# Selecting a crystal with a prescribed minimum optical phonon frequency from crystals with the half-Heusler structure

The task is to identify which of 12 crystals with the half-Heusler structure reaches a minimum optical phonon frequency of 173.81 cm⁻¹ within 3.00 cm⁻¹. Calculations with PET-OMat-S in UPET 0.3.1 treat one candidate at a time. Earlier calculations provide the bulk modulus for all candidates. These values are collected below.

| candidate | bulk modulus (GPa) |
|---|---|
| PtIrSi | 224.02 |
| GaInPt | 85.10 |
| HfPtSi | 177.68 |
| TaFeSb | 174.58 |
| MgAgSn | 53.13 |
| TaIrGe | 203.18 |
| CoRuSi | 165.84 |
| TaIrSn | 187.85 |
| TiGaAu | 116.42 |
| HfAlPd | 107.68 |
| TaIrSi | 205.35 |
| InCuSn | 62.53 |

Within crystals with the half-Heusler structure, earlier results link a higher bulk modulus to a higher minimum optical phonon frequency in most cases. The candidates are chosen accordingly.

1. Starting with TaIrSn, the minimum optical phonon frequency is found to be 155.28 cm⁻¹.
2. Too low a value calls for a higher bulk modulus, so PtIrSi (224.02 GPa) follows. It gives 175.11 cm⁻¹.

This crystal matches the target 173.81 cm⁻¹, so the search stops here after two runs.